Searching among films that contain phosphorus for a set value of ionisation energy

We look for a crystal among 11 films that contain phosphorus whose ionisation energy is 5.32 eV, to within 0.02 eV. Each candidate is calculated in turn, using PBEsol in VASP 6.6.1. Earlier calculations give the mean nearest-neighbour distance for every candidate. The following table lists them.

| candidate | crystal structure | film | mean nearest-neighbour distance (Å) |
|---|---|---|---|
| ZnSiP2(110) | I-42d | 7.6 Å | 2.24 |
| RbTiPBr2(11-20) | P-6m2 | 8.4 Å | 2.63 |
| InBAsP(100) | Pmn2_1 | 7.4 Å | 2.11 |
| AlSiP3(001) | Pnma | 12.1 Å | 2.24 |
| In3As2P(100) | I-4m2 | 6.4 Å | 2.59 |
| Al2GaInP4(010) | Cm | 7.9 Å | 2.36 |
| AlGa2P3(100) | I-4m2 | 5.8 Å | 2.34 |
| Ga3AsP2(110) | Cmc2_1 | 7.6 Å | 2.33 |
| In2SbP(11-20) | R3m | 4.4 Å | 2.57 |
| In4SbAsP2(010) | Cm | 8.6 Å | 2.58 |
| Al2Ga3As2P3(100) | Imm2 | 5.9 Å | 2.37 |

Earlier results indicate a rule for films that contain phosphorus. Those with a larger mean nearest-neighbour distance mostly show a lower ionisation energy. The search relies on this rule.

The search begins with In2SbP(11-20), which gives an ionisation energy of 5.09 eV. Too low, so we move to a smaller mean nearest-neighbour distance. The candidate is Al2GaInP4(010), at 2.36 Å. The calculation yields 5.56 eV. Too high, so we move to a larger mean nearest-neighbour distance. The candidate is Al2Ga3As2P3(100), at 2.37 Å. The calculation yields 5.32 eV. The tolerance is met by this crystal. The search took three runs in total.